Matching a required mean nearest-neighbour distance within crystals that contain germanium

Among 11 crystals that contain germanium, I looked for one with a mean nearest-neighbour distance of 1.892 Å to within 0.030 Å, running LDA in VASP 6.6.1 on one candidate after the other.

For each candidate the mean atomic mass is already available, as listed here.

| candidate | structure | mean atomic mass (u) |
|---|---|---|
| Pd3PtGe4 | Pm | 100.61 |
| Si5GePb2 | Cmm2 | 78.43 |
| FeSiGeO6 | P2 | 28.06 |
| Pt2Ge | P-62m | 154.26 |
| Si2GeO6 | C2 | 24.98 |
| MgIn2GeO6 | P-6m2 | 42.26 |
| MoGeO4 | Cmmm | 38.76 |
| NaAlGe | half-Heusler | 40.87 |
| SnGeSiC | P3m1 | 57.86 |
| ZrSiGe2 | Amm2 | 66.14 |
| ZrHf2GeO8 | Amm2 | 54.07 |

Earlier results for crystals that contain germanium show that those with a higher mean atomic mass mostly have a larger mean nearest-neighbour distance. That guides the choice of the next candidate. Starting with Pd3PtGe4, the calculated mean nearest-neighbour distance is 2.471 Å. Too high. The next candidate is MgIn2GeO6, whose mean atomic mass is lower at 42.26 u, and it gives 1.941 Å. From the last two results, the linear estimate is a mean atomic mass of about 36.87 u. Among those left, MoGeO4 is nearest with 38.76 u. It gives 1.888 Å. That result is within the tolerance of the target, so this is the crystal the search was after.